The question here is which pressure sets the density of Ti5Te4 (I4/m) to 6.55 g/cm³, within 0.03 g/cm³, and we answer it with PBE calculations in VASP. The available settings are 0, 2, 4 and 8 GPa, and no others.

We start at 0 GPa and obtain 6.39 g/cm³. So far the result is too low, and pressure raises the density. The search therefore continues with 2 GPa and obtains 6.57 g/cm³. This lies within the tolerance of the target, so the search ends.